# Tuning the density of Sn2Pb3O7 (I4/mmm) by pressure

The aim is to find the pressure that brings the density of Sn2Pb3O7 (I4/mmm) to 9.16 g/cm³, to within 0.05 g/cm³. Calculations use optB88-vdW in CP2K 2026.2. Runs can only be done at 0, 5, 10 and 15 GPa.

First, at 0 GPa: 8.82 g/cm³. Next comes 5 GPa, chosen because pressure raises the density and the value so far is too low. This run gives 9.17 g/cm³. The target of 9.16 g/cm³ is thus met within the tolerance after two runs. Between the runs, an interpolation puts exactly 9.16 g/cm³ at about 4.86 GPa.